Runs with PBEsol in GPAW 26.7.0 are used to locate the biaxial strain in the (110) plane at which the volume per atom of Ti3Cu (Cu3Au type) equals 15.096 Å³, within 0.007 Å³. Available settings for the runs: -1, -0.5, 0, +0.5 and +1 %. No other values can be run.

At 0 % the first run gives 15.059 Å³.

So far the value is too low. The next run uses +0.5 %, chosen because stretching a crystal usually gives it more volume. It gives 15.096 Å³.

The target was 15.096 Å³, and this result is within tolerance. Done.